For K4Cd2CS2 (P4/mmm), we vary the pressure until the change in volume per atom matches -7.749 % within 0.400 %. All runs use PBE in the unnamed plane-wave code. The available settings are limited to 0.5, 1, 1.5 and 2 GPa.

The first run, at 0.5 GPa, gives -2.530 %. Since the first run starts from the edge of the range and gives too high a value, the search can only move one way. The run with 1 GPa follows and gives -4.824 %. A straight line through the last two runs reaches the target at about 1.64 GPa. The nearest available setting is 1.5 GPa, which gives -6.926 %. A further step in the same direction, to 2 GPa, gives -8.819 %. No setting meets the tolerance. The target of -7.749 % lies between the results for 1.5 GPa and 2 GPa, which are neighbouring settings, but neither result falls within the tolerance. The closer of the two is 1.5 GPa, with -6.926 %. A linear interpolation between the two results reaches the target at about 1.72 GPa.